Which of 10 crystals that contain tantalum has a Young's modulus of 221 GPa, within 10 GPa? I calculate the Young's modulus one candidate at a time with PET-OMAD-S in UPET. The table below lists the mean nearest-neighbour distance of every candidate, taken from earlier calculations.

```
candidate         mean nearest-neighbour distance (Å)
TaNb3C4 (P-6m2)                                2.1266
TaNb3Bi4 (Pmm2)                                2.8460
HfTaB4 (Pmmm)                                  2.0030
Ta3Nb3Pb2 (R32)                                2.7288
TaNb2C3 (P-6m2)                                2.2517
HfTaAlC (P-3m1)                                2.3646
Ta2WN3 (P-62m)                                 2.0547
ZrTa4C5 (Immm)                                 2.2222
TaMo3 (Fm-3m)                                  2.7381
HfTa2V2C5 (Immm)                               2.1261
```

Within crystals that contain tantalum, earlier results link a larger mean nearest-neighbour distance to a lower Young's modulus in most cases. I let this steer the search.

1. I start with TaNb2C3, which gives 306 GPa.
2. Above the target, so the next candidate should have a larger mean nearest-neighbour distance. HfTaAlC, at 2.3646 Å, gives 250 GPa.
3. Too high. I pick TaMo3, with a larger mean nearest-neighbour distance of 2.7381 Å, and get 227 GPa.

This crystal meets the target, which ends the search after three runs.